The task is to find the biaxial strain in the (0001) plane at which MgZnO2 (R3m) has a band gap of 1.572 eV. A deviation of 0.004 eV is allowed. Each run is a calculation with PBEsol, done in VASP. Only the following settings can be computed: -2.4, -1.2, 0, +1.2 and +2.4 %.

First, a run at 0 %. This gives 1.599 eV. The value exceeds the target. A second point is needed to see the trend. At +1.2 % we get 1.573 eV. This meets the target of 1.572 eV within the tolerance. The search took two runs.